### Screening indium-doped crystals that contain silicon by change in volume per atom

Among 12 indium-doped crystals that contain silicon, find one with a change in volume per atom of 2.6 % to within 0.1 %. Each candidate needs its own PET-OMat-S calculation in UPET.

The table shows the distance to the site's neighbours for every candidate, taken from earlier calculations.

| candidate | crystal structure | defect | mean distance to neighbours (Å) |
|---|---|---|---|
| WMoSi3Ge | P4mm | In-doped, cell of 24 atoms | 2.76 |
| Si6GeC5 | Pmm2 | In-doped, cell of 48 atoms | 2.18 |
| Si5C3 | P-43m | In-doped, cell of 32 atoms | 2.36 |
| Si3GeSn2N8 | C2 | In-doped, cell of 28 atoms | 2.11 |
| Si3GeC2 | Cm | In-doped, cell of 24 atoms | 2.19 |
| Hf2SiGeO8 | I-4 | In-doped, cell of 24 atoms | 2.30 |
| Si7Ge | R3m | In-doped, cell of 32 atoms | 2.55 |
| TiSiC2 | R3m | In-doped, cell of 28 atoms | 2.26 |
| Si2GeSn | Pm | In-doped, +1.5% biaxial strain in the (010) plane, cell of 32 atoms | 2.60 |
| Si3Ge3N8 | R-3m | In-doped, cell of 28 atoms | 2.15 |
| Si7Ge9 | P3m1 | In-doped, cell of 48 atoms | 2.58 |
| TaSi3C4 | P3m1 | In-doped, cell of 32 atoms | 2.16 |

We use a rule from earlier results for indium-doped crystals that contain silicon. A larger distance to the site's neighbours usually comes with a smaller change in volume per atom. This guides the choice. We begin with In-doped Si3GeC2. It gives 3.4 %. This is above the target. Next comes In-doped Hf2SiGeO8, whose distance to the site's neighbours is larger: 2.30 Å. It gives 2.2 %. Drawing a straight line through the last two results suggests a distance to the site's neighbours of about 2.26 Å. Next is In-doped TiSiC2, which comes nearest with 2.26 Å. It returns 3.3 %. After three runs, the search stops without finding the crystal. The results and the guiding rule point to a distance to the site's neighbours between 2.26 Å and 2.30 Å. No candidate left untried lies in that interval. The nearest was In-doped Hf2SiGeO8, with 2.2 %.